This search finds the strain along [1-100] under uniaxial stress for which the minimum direct gap of ScAlInN3 (P3m1) equals 3.375 eV within 0.020 eV. Calculations: HSE06, VASP. Before the calculations, the structures were relaxed with LDA. The search is limited to -4.5, -3, -1.5 and 0 %. Runs at other settings are not possible.

At −1.5 %, the first run gives 3.482 eV. That is too high. We need a second point to see the trend and choose 0 %. The result is 3.582 eV.

A straight line through the last two points gives about −3.1 %. The nearest available setting is −3 %. It yields 3.370 eV. That matches 3.375 eV within the tolerance, and the search is done.

The following table gives every run in sequence.

```
strain (%)  minimum direct gap (eV)
−1.5                          3.482
0                             3.582
−3                            3.370
```